Which share of Ge replaced by In gives Si2Ge5Sn (Cm) the wanted distance to the site's neighbours

The target was a distance to the site's neighbours of 2.527 Å for Si2Ge5Sn (Cm), within 0.008 Å, reached by varying the share of Ge replaced by In. The calculations used PBE in GPAW. Runs were possible only at 0, 5, 10 and 20 %.

A first calculation at 20 % returned 2.681 Å. Since the opening run sat at the edge of the available settings and came out too high, only one direction was left to search. 10 % followed and returned 2.653 Å. The result moved toward the target but fell short. A run further on, at 5 %, gave 2.648 Å. The last step went the right way but not far enough, so the next run was at 0 %. It gave 2.529 Å. This was close enough to 2.527 Å to end the search. In total it took four runs.